Among 10 crystals that contain tin, we seek a crystal whose band gap equals 0.605 eV to within 0.060 eV. Candidates are calculated one after the other with WC, using FLEUR MaX-R8.1. The structures used here are those obtained earlier by relaxation with PBEsol. For all candidates the mean atomic mass is available in advance. It is listed below.

| candidate | mean atomic mass (u) |
|---|---|
| La2IrSn4 (Amm2) | 134.98 |
| BaTi2SnO6 (Fm-3m) | 44.78 |
| Si3Ge2Sn (P3m1) | 58.04 |
| SiSn3O8 (Immm) | 42.68 |
| TiCd2SnO6 (R3) | 48.74 |
| CuAuSn (I4/mmm) | 126.41 |
| Rb2SnBr6 (Fm-3m) | 85.45 |
| V3Mn3Sn2 (Amm2) | 69.38 |
| SnS (Pnma) | 75.38 |
| Ni2ReSn (Heusler) | 105.58 |

For crystals that contain tin, previous calculations indicate that the band gap is mostly smaller where the mean atomic mass is higher. The candidates are selected on this basis.

The search begins with La2IrSn4. Its band gap is 0.000 eV. This is too low, so a crystal with a lower mean atomic mass is taken next: Ni2ReSn, with a mean atomic mass of 105.58 u. It gives 0.000 eV. Since the value is too low, the search moves to a lower mean atomic mass and takes SnS (75.38 u), which yields 0.604 eV. The crystal thus meets the target of 0.605 eV, and no further candidate is examined.